Target: a density of 6.76 g/cm³ for SrTi2PbO6 (P4mm), to within 0.01 g/cm³, by varying the strain along [110] under uniaxial stress. Calculations were done with WC in SIESTA. The settings open to us are limited to -3, -1.5, 0, +1.5 and +3 %.

Starting at 0 %, we obtain 6.69 g/cm³. The current value is too low. As stretching a crystal usually lowers its density, -3 % is the sensible next step, and it gives 6.76 g/cm³. That is within the tolerance of the target, so the search stops here.